In this search, the setting that changes is the biaxial strain in the plane normal to [110], and the goal is a pressure of −11.5 GPa for Rh (fcc), within 0.1 GPa. All runs use r2SCAN in the unnamed code. Only the following settings can be computed: -1.1, -0.82, +0.38, +3.46 and +3.58 %.

The search opens at −1.1 %, with a result of 4.4 GPa.
The value so far is too high. Since stretching a crystal lowers the pressure in it, the next setting to try is −0.82 %, on the side this points to. It gives 3.3 GPa.
Following a straight line through the latest two runs leads to roughly +2.95 %. At +3.46 %, the closest setting, the value is −11.5 GPa.
The value now falls within the accepted range around the target, so the search is complete after three runs.